Finding the biaxial strain in the (111) plane that gives InSb (zinc blende) a target density

We search for the biaxial strain in the (111) plane at which the density of InSb (zinc blende) reaches 5.456 g/cm³ within 0.020 g/cm³, computing each run with PBE in VASP. The setup permits runs at -2, -1, 0, +1 and +2 %. No intermediate or further settings enter the calculation.

The first run, at +1 %, gives 5.303 g/cm³.

The current value is too low. Since stretching a crystal usually lowers its density, the search moves to 0 %, which gives 5.377 g/cm³.

A linear estimate from the last two runs places the target near -1.1 %. We run at -1 %, the closest setting available, and obtain 5.455 g/cm³.

That meets the tolerance, so no further run is needed.